Sought is the share of Hg replaced by Pb at which HgS (zinc blende) has a lattice parameter a of 6.01 Å, within 0.01 Å. Calculations with r2SCAN in the unnamed plane-wave code are used. The settings available for runs are limited to 0, 3.7, 6.25 and 12.5 %.

At 0 %, a value of 5.93 Å is obtained. The opening run at the outermost setting gave too low a value. The search was accordingly continued on the only side left, with 3.7 %, for which 5.95 Å was obtained. The linear estimate based on the last two runs is 14.8 %. Taking the nearest available setting, 12.5 %, yields 6.01 Å. With this, 6.01 Å is matched within the tolerance after three runs, and the search is closed.